A screen of crystals of space group Imma by formation energy

We look for a crystal with a formation energy of -2.68 eV/atom, allowing 0.04 eV/atom, among 12 crystals of space group Imma. One candidate at a time is calculated with PBE+U in VASP. The following table collects the volume per atom of the candidates from earlier calculations.

| candidate | volume per atom (Å³) |
|---|---|
| CsGaCoF6 | 16.1 |
| Li2FeHgF7 | 12.8 |
| InFeCu2F7 | 14.2 |
| RbInFeF6 | 18.3 |
| MnGaTl2F7 | 16.6 |
| Y2NiBiO7 | 12.9 |
| CsYNiF6 | 18.8 |
| V2Sb2O7 | 12.3 |
| LiNiRhO4 | 10.8 |
| RbMnInF6 | 19.0 |
| NaVAlO4 | 11.0 |
| HfVCuO4 | 12.3 |

For crystals of space group Imma, previous results suggest a simple guide: where the volume per atom is larger, the formation energy is mostly lower. The candidates are picked with this in mind.

For LiNiRhO4, the first candidate, the calculated formation energy is -1.45 eV/atom.

Because this is too high, we try RbInFeF6, which has a larger volume per atom (18.3 Å³), and obtain -2.83 eV/atom.

A linear estimate from the last two results places the target near a volume per atom of 17.5 Å³. The closest remaining candidate is MnGaTl2F7, at 16.6 Å³. It gives -2.66 eV/atom.

This is close enough to -2.68 eV/atom, so this crystal is the answer to the search.